# Adjusting biaxial strain in the (001) plane to reach a set volume per atom for MgZn2O3 (Imm2)

The biaxial strain in the (001) plane is sought at which MgZn2O3 (Imm2) has a volume per atom of 12.477 Å³ (tolerance 0.007 Å³). Runs are done with SevenNet-l3i5 in SevenNet. No settings other than 0, +1, +2 and +3 % can be run.

A first run at 0 % gives a value of 12.348 Å³.

Status: the value is too low. It is known that stretching a crystal usually gives it more volume. Setting +2 % lies on the side this indicates, and its result is 12.448 Å³.

The last two runs, joined by a straight line, point to roughly +2.6 %. Run at +3 %: 12.479 Å³.

This agrees with the target within tolerance, which ends the search.